Which of 15 gallium-doped crystals that contain selenium has a substitution energy within 0.070 eV of 1.024 eV? Candidates are calculated one by one with PBEsol in VASP. For each candidate, the change in volume per atom from earlier calculations is given below.

```
candidate    crystal structure                      defect  change in volume (%)
Mg2Mn3AlSe8               R-3m  Ga-doped, cell of 28 atoms                  -0.6
Mg2CdSnSe4              P4/mmm  Ga-doped, cell of 32 atoms                  -0.6
Cd3HgSe4                  P3m1  Ga-doped, cell of 32 atoms                  -0.2
Cd2SeS                    P3m1  Ga-doped, cell of 32 atoms                  -0.2
Zn4BeTe4Se                 R3m  Ga-doped, cell of 30 atoms                   1.3
Hg2SeS                    P3m1  Ga-doped, cell of 36 atoms                  -0.7
Mg2Zn4Se3S3               P3m1  Ga-doped, cell of 36 atoms                   1.2
ZnCd3Se2S2                P3m1  Ga-doped, cell of 32 atoms                   1.1
MgZnSe2                   P3m1  Ga-doped, cell of 36 atoms                   1.2
Cu2ZnSnSe4               I-42m  Ga-doped, cell of 32 atoms                  -1.7
InAgSe2                   R-3m  Ga-doped, cell of 28 atoms                  -1.3
ZnCu2SiSe4                 I-4  Ga-doped, cell of 32 atoms                   0.6
Pb5Se4S                   R-3m  Ga-doped, cell of 30 atoms                  -2.1
Zn2CdSe3                  P3m1  Ga-doped, cell of 24 atoms                   1.9
Cd3TeSeS                  P3m1  Ga-doped, cell of 36 atoms                  -0.3
```

Earlier results for gallium-doped crystals that contain selenium show that those with a larger change in volume per atom mostly have a higher substitution energy. This guides the choice of the next candidate. Ga-doped Cd3TeSeS is calculated first and gives 0.828 eV. The value falls short of the target, so the search moves to a larger change in volume per atom. Ga-doped Cd3HgSe4, at -0.2 %, gives 0.542 eV. For Ga-doped Cd3HgSe4, the result departs from the rule of thumb and moves away from the target. Factors besides change in volume per atom play a role here. The search proceeds. Since the value is below the target, a crystal with a larger change in volume per atom is chosen next. This is Ga-doped ZnCu2SiSe4 (0.6 %), which gives -0.241 eV. The result for Ga-doped ZnCu2SiSe4 moved away from the target, against the rule of thumb, so change in volume per atom alone does not decide the outcome. The search continues. Since the value is below the target, a crystal with a larger change in volume per atom is chosen next. This is Ga-doped Zn2CdSe3 (1.9 %), which gives 1.034 eV. This crystal meets the target, which ends the search.